At which strain along [010] under uniaxial stress does the uniaxial stress of CoNi5Ir2Si8 (Pm) equal −0.831 GPa, within 0.100 GPa? Calculations with MACE-MPA-0 in MACE settle it. The search is limited to -2, -1, +1 and +2 %. Runs cannot be made at any other setting.

At +1 %, the first calculation gives 0.583 GPa.

The value so far is too high. It is known that more stretching needs more tensile stress. The next setting is therefore −1 %. It gives −0.557 GPa.

The target is still ahead in the same direction. The next setting is −2 %. It yields −1.122 GPa.

No setting meets the target. Its value, −0.831 GPa, falls between the results for −2 % and −1 %. These two settings are neighbours. Both miss by more than the tolerance. −1 % comes closest, with −0.557 GPa. Linear interpolation puts the target at about −1.5 %.